To see at which pressure SrF2 (fluorite) attains a minimum optical phonon frequency of 251 cm⁻¹, within 5 cm⁻¹, we run a sequence of calculations with PBEsol in Quantum ESPRESSO. The calculations are limited to a fixed set of settings, namely 0, 5, 10, 15 and 20 GPa, and no values in between are available.

The first calculation is done at 0 GPa. It gives 214 cm⁻¹. The first run used a setting at one end of the available range, and its value came out too low. Only settings on one side remain, so the next run uses 10 GPa. It gives 276 cm⁻¹. A linear estimate from the last two runs puts the target at roughly 6.0 GPa. The nearest setting is 5 GPa, which gives 248 cm⁻¹. This is within the tolerance, and the search is complete after three runs.